# The pressure needed for a chosen density in NiSi (Pnma)

For NiSi (Pnma), which pressure brings the density to 6.06 g/cm³, within 0.02 g/cm³? We calculate it with PBE, using Quantum ESPRESSO 7.5. Only 0, 2.5, 5 and 10 GPa are possible settings for a run here.

The first run, at 10 GPa, gives 6.22 g/cm³. The value so far is too high. Since pressure raises the density, the next setting to try is 5 GPa, and it gives 6.06 g/cm³. That is within the tolerance, so the search stops here.